The question for MgSiP2 (I-42d) is at which strain along [001] under uniaxial stress its minimum direct gap reaches 1.884 eV, within 0.010 eV. We answer it with HSE06@PBE calculations in GPAW. These calculations start from structures relaxed with PBEsol, not with the method used for the properties themselves. Runs exist for -1.6, -0.8, 0, +0.8 and +1.6 % and for no other settings, so the question has to be answered on this grid.

The first run, at 0 %, gives 1.935 eV. We are above the target, and with only one run the way forward is not clear. At -1.6 % the value is 1.839 eV. From a straight line through the two latest points, the target should lie near -0.85 %. The closest setting available, -0.8 %, yields 1.886 eV. Since this lies within the tolerance, no further runs are needed. In total the search took three runs.

The runs described above are listed in the next table in the order in which they were made.

| strain (%) | minimum direct gap (eV) |
|---|---|
| 0 | 1.935 |
| -1.6 | 1.839 |
| -0.8 | 1.886 |